The question is which shear strain between [010] and [100] brings the mean nearest-neighbour distance of HfTiSi2 (P2_1/m) to 2.5286 Å within 0.0010 Å. It is answered by runs with PBE in VASP. Runs are possible only at 0, +1.12, +2.25 and +3.38 %.

The search begins at 0 %, which gives 2.5370 Å. The first run used a setting at one end of the range. Its value was too high. Only settings on one side remain. The next run uses +2.25 %. It gives 2.5215 Å.

A linear estimate from the last two runs puts the target at about +1.2 %. The closest setting on offer is +1.12 %. It gives 2.5292 Å. The result is close enough to the target. No further runs are needed.